The question here is which of 9 crystals of two elements has a transverse speed of sound of 5.76 km/s, within 0.20 km/s. The transverse speed of sound is calculated for one candidate at a time with rVV10 in Quantum ESPRESSO 7.5. Earlier calculations already provide the mean nearest-neighbour distance for every candidate, and these values are collected in the following table.

| candidate | structure | mean nearest-neighbour distance (Å) |
|---|---|---|
| BN | wurtzite | 1.57 |
| ScN | rock salt | 2.26 |
| MgO | rock salt | 2.13 |
| BP | zinc blende | 1.98 |
| InN | rock salt | 2.37 |
| MgS | zinc blende | 2.46 |
| AlRh | CsCl type | 2.62 |
| LaIn | CsCl type | 3.44 |
| CdS | zinc blende | 2.57 |

Since, among crystals of two elements, the transverse speed of sound has mostly been lower where the mean nearest-neighbour distance is larger, the workflow takes this into account when choosing the next candidate.

1. For InN, the first crystal calculated, the transverse speed of sound is 3.37 km/s.
2. This is too low, so the next candidate should have a smaller mean nearest-neighbour distance. The choice is BP, whose mean nearest-neighbour distance is 1.98 Å, and it gives 7.44 km/s.
3. A linear estimate based on the last two results points to a mean nearest-neighbour distance of about 2.14 Å, so MgO, whose mean nearest-neighbour distance of 2.13 Å is nearest among those left, is calculated next. It gives 5.86 km/s.

The result matches the target of 5.76 km/s within the tolerance, so the search stops with this crystal.